# Tuning the minimum direct gap of MoTeSe (P-6m2) by biaxial strain in the (0001) plane

The target is a minimum direct gap of 0.604 eV for MoTeSe (P-6m2), with a tolerance of 0.008 eV. The setting varied is the biaxial strain in the (0001) plane. Each run uses r2SCAN+rVV10 in VASP 6.6.1. All calculations start from structures that PBE+D3(BJ) had already relaxed. Only the settings 0, +0.5, +1 and +1.5 % were available for the runs.

A first calculation at 0 % returns 0.717 eV. Since the first setting lies at one end of the range, a result that is too high leaves only one side open. The search moves to +0.5 %. This run gives 0.660 eV. A straight line through the last two runs reaches the target at about +0.99 %. The nearest available setting is +1 %. It gives 0.607 eV. The search stops here. The setting +1 % yields 0.607 eV, meeting the target after three runs.